Biaxial strain in the (0001) plane needed for a chosen in-plane stress in Ba2N (R-3m)

At which biaxial strain in the (0001) plane does the in-plane stress of Ba2N (R-3m) reach 0.9 GPa, within 0.2 GPa? Calculations with MACE-MPA-0 in MACE are used to find out. The available settings are limited to -2.4, -1.2, +1.2 and +2.4 %.

We start at -2.4 %, which gives -1.7 GPa. So far the result is too low, and more stretching needs more tensile stress. That points to -1.2 %, and the run there gives -0.8 GPa. A linear estimate from the last two runs points to about +1.1 %. The closest setting we can use is +1.2 %, and it gives 0.8 GPa. This result is within tolerance, and the search is done.